The aim is to find which of 16 crystals that contain oxygen has a band gap of 4.842 eV, within 0.200 eV, calculating one candidate at a time with r2SCAN+D3(BJ) in VASP 6.6.1. Relaxation of the structures had been done with PBEsol before this step. Below, each candidate is listed with its known mean atomic mass.

```
candidate          mean atomic mass (u)
SiO2 (P6_422)                        20
SiGeP2O (Cc)                         36
SiGeO4 (P2_1)                        27
Li4Mg2SiGeO8 (Pm)                    19
KSbO3 (Pnma)                         42
InHgH2O2 (C2)                        58
GeO2 (P3_221)                        35
GeO2 (P3_121)                        35
Li4Cd2SiGeO8 (Pm)                    30
Si2GeO6 (C2)                         25
ZnCdC2O6 (R-3)                       30
CdSnO3 (R32)                         56
CdSnO3 (Pnma)                        56
CO2 (P6_422)                         15
CsLiH2O2 (Pm)                        29
SiGeSn2O8 (Cmm2)                     39
```

Guiding the choice is a rule from earlier results for crystals that contain oxygen: as mean atomic mass rises, band gap mostly falls.

Starting with GeO2 (P3_121), the calculation gives 4.101 eV. Too low. Next is Li4Cd2SiGeO8, whose mean atomic mass of 30 u is lower, with a result of 3.279 eV. The result for Li4Cd2SiGeO8 moved away from the target, against the rule of thumb, so mean atomic mass is not all that counts. The search goes on. Since the result is too low, SiO2 is chosen next for its lower mean atomic mass of 20 u, and it gives 6.124 eV. Joining the last two results by a straight line gives a mean atomic mass of about 25 u. Si2GeO6, with 25 u, is nearest among those left and yields 5.463 eV. Since the result is too high, CsLiH2O2 is chosen next for its higher mean atomic mass of 29 u, and it gives 3.523 eV. From the last two results, a straight line points to a mean atomic mass of about 26 u. Closest to that is SiGeO4, with 27 u, which gives 4.873 eV. With this result the crystal that was looked for has been found.